# Searching crystals that contain molybdenum for a wanted longitudinal speed of sound

Using PET-OMAD-S in UPET, we calculate the longitudinal speed of sound of 12 crystals that contain molybdenum one at a time until one comes to 5.59 km/s, within 0.09 km/s. From earlier calculations, the volume per atom of each candidate is already known, and the table below lists these values.

| candidate | volume per atom (Å³) |
|---|---|
| Hf3Ti3Mo2N4 (C2) | 13.277 |
| NbMo (CsCl type) | 16.292 |
| InMo3S3 (P6_3/m) | 18.997 |
| Ta2WMo2 (C2/m) | 16.221 |
| Hf2NbMoN4 (P-6m2) | 10.702 |
| PtRhMo6 (Pm-3) | 15.075 |
| ZrMo3C2N2 (P-3m1) | 10.671 |
| Zr2TiMoSi8 (Amm2) | 15.008 |
| Ag2Mo3 (C2/m) | 15.652 |
| HfMo2Si6 (C222) | 14.022 |
| ScNbVMo (Pm) | 16.386 |
| Al4RuMo (Cmmm) | 14.347 |

To choose the next candidate, we rely on a trend seen in earlier results for crystals that contain molybdenum: a larger volume per atom mostly comes with a lower longitudinal speed of sound.

Ta2WMo2 goes first, with a longitudinal speed of sound of 4.72 km/s.

The value is too low. Al4RuMo has a smaller volume per atom, namely 14.347 Å³, so it comes next, giving 6.19 km/s.

The straight line through the last two results meets the target at a volume per atom of about 15.112 Å³, so PtRhMo6, with 15.075 Å³, comes next. It gives 5.67 km/s.

So this is the crystal in question, and no further candidates need to be checked.